At which strain along [0001] under uniaxial stress does the mean nearest-neighbour distance of Ni2Cu4Pt (R3m) reach 2.530 Å, within 0.001 Å? This is answered here by calculations with EAM in LAMMPS. The runs were limited to -1, 0, +1 and +2 %, and any answer has to be chosen from among these settings.

We begin at +1 %, where the calculation gives 2.540 Å. The value so far is too high. Since stretching a crystal usually moves its atoms apart, the next setting to try is 0 %, which gives 2.529 Å. Since this lies within the tolerance, the search is finished.